Using rVV10 in VASP, we search for the pressure at which the density of H4SeCN2 (P2_12_12) comes to 2.561 g/cm³, allowing a deviation of 0.020 g/cm³. The setting must come from the list 0, 1, 2 and 3 GPa, as these are the only values at which a run is possible.

The first run, at 0 GPa, gives 2.199 g/cm³.

The value so far is too low. Since pressure raises the density, the next run moves to 2 GPa, which gives 2.458 g/cm³.

A linear estimate from the last two runs places the target near 2.8 GPa. We run at 3 GPa, the closest available setting, and obtain 2.551 g/cm³.

This lies within the tolerance, and the search ends after three runs.